The target is a lattice parameter c of 5.0333 Å for Sc2Ge2O7 (C2/m). A deviation of up to 0.0050 Å is acceptable. We change the pressure and calculate with rigid-ion Morse in LAMMPS. Only the following settings can be chosen for a run: 0, 3, 6, 9 and 12 GPa.

At 0 GPa, the first calculation yields 5.0568 Å. The current value is too high. Here the physics helps, since pressure usually shortens the lattice parameters. The next setting is therefore 6 GPa. It gives 5.0074 Å. Draw a straight line through the last two runs. It reaches the target at about 2.9 GPa. The nearest available setting is 3 GPa, which gives 5.0310 Å. This result is within the tolerance. No more runs are needed.